Goal: find the biaxial strain in the (001) plane that brings the density of NbRu3 (Cu3Au type) to 11.615 g/cm³ within 0.010 g/cm³, using PBE+D3(BJ) calculations in the unnamed code. For this check, calculations are possible at -2.4, -1.6, -0.8 and 0 % only, and I cannot add intermediate settings.

At 0 % the result is 11.449 g/cm³.

The value so far is too low. Since stretching a crystal usually lowers its density, I moved to -0.8 %, which gave 11.533 g/cm³.

A straight line through the last two runs reaches the target at about -1.58 %. The nearest available setting is -1.6 %, which gives 11.619 g/cm³.

That is within tolerance, so I stopped there.

Below is a summary of each run mentioned so far, kept in the order they were made.

| strain (%) | density (g/cm³) |
|---|---|
| 0 | 11.449 |
| -0.8 | 11.533 |
| -1.6 | 11.619 |